Finding the thickness of a film with (001) faces that gives Na4SnS4 (P-42_1c) a chosen minimum direct gap

The thickness of a film with (001) faces is varied for Na4SnS4 (P-42_1c). The aim is a minimum direct gap of 2.266 eV, with a tolerance of 0.010 eV. GPAW computes each run with PBEsol. We can run the calculation at 3.5, 6.9, 10.4 and 13.9 Å, and at no other setting.

At 6.9 Å, the first run yields 2.135 eV. The value is too low. With one run, the direction is unclear. We add a run at 13.9 Å, with result 2.064 eV. This moved away from the target. We turn around and try 3.5 Å. The value is 2.264 eV. This is within the tolerance. The search ends.